This search goes through 11 point defects in crystals that contain indium to find one with a change in volume per atom of 0.64 %, within 0.10 %. Candidates are calculated one by one with r2SCAN+D4, using the unnamed code.

Each candidate's distance to the site's neighbours is known from earlier calculations. The values are:

| candidate | crystal structure | defect | mean distance to neighbours (Å) |
|---|---|---|---|
| Ga3InSe4 | P2_1/m | Hg-doped, cell of 32 atoms | 2.6250 |
| BaIn2O4 | P2_1/m | Si-doped, cell of 28 atoms | 1.8706 |
| In3AsP2 | P3m1 | Se-doped, cell of 24 atoms | 2.7424 |
| InP | rock salt | Al-doped, cell of 32 atoms | 2.5869 |
| InCuSiSe4 | I-4 | Ga-doped, cell of 35 atoms | 2.4079 |
| AlGaIn2P4 | Pm | 6.25% Si | 2.4789 |
| Zn2In2S5 | R3m | P-doped, cell of 36 atoms | 2.2454 |
| In4CuAg | I422 | 12.5% Mg | 2.8775 |
| CuInS2 | I-42d | Se-doped, cell of 32 atoms | 2.6835 |
| Ga3InSeS3 | P3m1 | I-doped, cell of 32 atoms | 2.8398 |
| AlGaInP3 | P3m1 | Mg-doped, +1% biaxial strain in the (0001) plane, cell of 24 atoms | 2.4887 |

Among point defects in crystals that contain indium, a larger distance to the site's neighbours mostly goes with a larger change in volume per atom, as earlier results show. We use this to choose among the candidates.

The first candidate is Se-doped In3AsP2. Its change in volume per atom comes out as 2.31 %.

The result is above the target. The next choice is a crystal with a smaller distance to the site's neighbours: AlGaIn2P4 with 6.25% Si, at 2.4789 Å. It gives 0.62 %.

This matches the target of 0.64 % within the tolerance, so this crystal is the one we are looking for.